For InAuPd2 (Heusler), the goal is a Fermi velocity of 9.35 ×10⁵ m/s, with a tolerance of 0.02 ×10⁵ m/s. The setting to vary is the pressure, and each run is an LDA calculation in SIESTA. The available runs cover 0, 2.5, 5 and 10 GPa and nothing in between.

We start at 2.5 GPa and obtain 9.43 ×10⁵ m/s. The result lies above the target, and one run cannot tell whether to raise or lower the setting. A second run at 5 GPa probes this and gives 9.51 ×10⁵ m/s. The last two results, joined by a straight line, suggest about 0.0 GPa. At 0 GPa, the nearest setting on offer, the value is 9.34 ×10⁵ m/s. The value meets the target of 9.35 ×10⁵ m/s within the tolerance. The search is complete after three runs.